Selecting among crystals of space group Imm2 by their Debye temperature

Using PET-OMAD-S in UPET, we went through 14 crystals of space group Imm2 one candidate at a time, looking for one with a Debye temperature of 343.72 K, within 20.00 K.

We start from the mean atomic mass, known in advance for all candidates:

```json
[
  {"candidate": "ZrHf2Ti2N5", "mean atomic mass (u)": 61.40},
  {"candidate": "SiPb2", "mean atomic mass (u)": 147.49},
  {"candidate": "Al2InSb3", "mean atomic mass (u)": 89.01},
  {"candidate": "Al5Sb3As2", "mean atomic mass (u)": 65.00},
  {"candidate": "Al2GaAs2N", "mean atomic mass (u)": 47.92},
  {"candidate": "AlB4As5", "mean atomic mass (u)": 44.48},
  {"candidate": "TaNbSb2", "mean atomic mass (u)": 129.34},
  {"candidate": "Hf2TiCN2", "mean atomic mass (u)": 74.15},
  {"candidate": "B3PN2", "mean atomic mass (u)": 15.24},
  {"candidate": "Al2GaSb2N", "mean atomic mass (u)": 63.54},
  {"candidate": "Si5Ge7Sn2", "mean atomic mass (u)": 63.30},
  {"candidate": "Al2GaP2N", "mean atomic mass (u)": 33.27},
  {"candidate": "Al2In3Sb3N2", "mean atomic mass (u)": 79.17},
  {"candidate": "TiVW2N2", "mean atomic mass (u)": 82.42}
]
```

For crystals of space group Imm2, earlier results indicate that the Debye temperature is mostly lower where the mean atomic mass is higher. We rely on this when choosing candidates.

First in line is Al2GaAs2N. Its Debye temperature is 421.09 K.

Since the value is too high, the next candidate should have a higher mean atomic mass. We chose ZrHf2Ti2N5, with 61.40 u, and found 579.03 K.

The rule of thumb fails for ZrHf2Ti2N5, whose result moved away from the target. The mean atomic mass is clearly not all that counts, but we keep going. To bring the result down, we pick a crystal with a higher mean atomic mass, namely Al2InSb3 (89.01 u), and obtain 237.88 K.

Following a straight line through the previous two results, the target lies at a mean atomic mass of about 80.44 u. We therefore take Al2In3Sb3N2, whose mean atomic mass of 79.17 u is closest among the rest, and obtain 203.19 K.

Against expectation, the value for Al2In3Sb3N2 moved away from the target, so the mean atomic mass is only part of the picture. We continue nonetheless. To bring the result up, we pick a crystal with a lower mean atomic mass, namely Si5Ge7Sn2 (63.30 u), and obtain 330.69 K.

This meets the target of 343.72 K within the tolerance, so the search ends with this crystal.